This section determines the biaxial strain in the (001) plane at which the minimum direct gap of NbAlO4 (C2/m) reaches 3.730 eV, within 0.004 eV. The question is answered by calculations with LDA in SIESTA. The calculations rest on crystal structures obtained beforehand by relaxation with PBE. For this purpose, computations are limited to the values -4.5, -3, -1.5 and 0 %.

The starting point is -1.5 %, which gives 3.720 eV. The result lies below the target. Since one run alone does not show which way to go, a further calculation follows at 0 %. It yields 3.689 eV.

The previous run departed further from the target. The search accordingly continues at -3 %, in the opposite direction, and returns 3.732 eV. The value falls within the accepted tolerance, which brings the search to an end after three runs.